## Search over biaxial strain in the (11-20) plane for a target density of SiC (P6_3mc)

Target: a density of 3.27 g/cm³ (within 0.01 g/cm³) for SiC (P6_3mc). The biaxial strain in the (11-20) plane is varied and each setting is calculated with PBEsol in VASP 6.6.1. The answer is limited to the computed settings, which are -1, 0, +1 and +2 %.

The search begins at 0 % with a result of 3.22 g/cm³. The last result is too low. As stretching a crystal usually lowers its density, the next candidate is -1 %, whose run gives 3.27 g/cm³. This is within the tolerance of the target, and the search ends after two runs.